### Finding the biaxial strain in the (0001) plane that gives MoP (NiAs type) a chosen strain normal to the plane

For MoP (NiAs type), which biaxial strain in the (0001) plane gives a strain normal to the plane of -1.4 %, within 0.1 %? We answer this with calculations in CP2K, using LDA. Only the settings -2, -1, +1 and +2 % are available for calculation.

The search starts at +1 %. The result there is -0.7 %. The value so far is too high. Since a crystal that is stretched in a plane usually gets thinner across it, the next setting to try is +2 %, which gives -1.4 %. The result falls within the tolerance, so no further runs are needed. In all, two runs were made.